Which of 9 crystals of space group P4mm that contain oxygen has a band gap of 4.6 eV, within 0.1 eV? We calculate the band gap with G0W0@PBE in ABINIT 10.8.3, one candidate at a time. Before these calculations, the structures had been relaxed with PBE. Each candidate comes with a known mean atomic mass, listed here:

```
candidate	mean atomic mass (u)
CaTiO3	27
TiGeO3	34
SnPbO3	75
SrZrO3	45
BaSnO2	72
TiPbSO2	64
BaTiO3	47
MgTiO3	24
KNbSO2	39
```

Earlier results for crystals of space group P4mm that contain oxygen show that those with a higher mean atomic mass mostly have a smaller band gap. We use this to guide the choice. We start with TiGeO3. The result is 2.8 eV. Too low. The next candidate should have a lower mean atomic mass. We choose MgTiO3, whose mean atomic mass is 24 u, and get 4.6 eV. This is the crystal we were looking for.